We look for the biaxial strain in the (001) plane that brings the density of CaSe (rock salt) to 3.859 g/cm³. A deviation of 0.010 g/cm³ is allowed. The method is LDA, in CP2K 2026.2. The choice of setting is limited to -1.2, 0, +1.2 and +2.4 %.

The first run is at 0 %. It gives 4.018 g/cm³. At this point the value is too high. The next setting follows from a known fact: stretching a crystal usually lowers its density. So we take +2.4 %. This gives 3.858 g/cm³. This is within the tolerance. The search ends. Interpolation between the runs puts exactly 3.859 g/cm³ at about +2.39 %.